In this exercise we ask at which biaxial strain in the (0001) plane the density of InAg (P-3m1) reaches 8.57 g/cm³, within 0.01 g/cm³. We answer it with r2SCAN calculations in VASP. Keep in mind that results can be obtained for 0, +1, +2 and +3 % only, so those are the settings we can check.

Run one is at 0 % and yields 8.68 g/cm³.

So far the result is too high. Here it helps that stretching a crystal usually lowers its density. Following that, we move to +2 %, which gives 8.57 g/cm³. That is close enough to the target of 8.57 g/cm³, and we can stop.